Which biaxial strain in the (10-10) plane gives ZnCdTeSe (P3m1) a mean nearest-neighbour distance of 2.6001 Å, within 0.0020 Å? To find out, we calculate the mean nearest-neighbour distance with PET-OMat-S in UPET 0.3.1 at several settings. The choice is restricted to -1.5, 0, +1.5 and +3 %, since these are the only settings at which a run can be made.

Starting at 0 %, we find 2.5880 Å.

So far the value is too low. Physics gives a clear hint here: stretching a crystal usually moves its atoms apart. Following that hint, we move to +3 % and obtain 2.6133 Å.

A straight line through the last two runs reaches the target at about +1.4 %. The nearest setting available is +1.5 %, which gives 2.6006 Å.

This is within the tolerance, and the search ends here after three runs.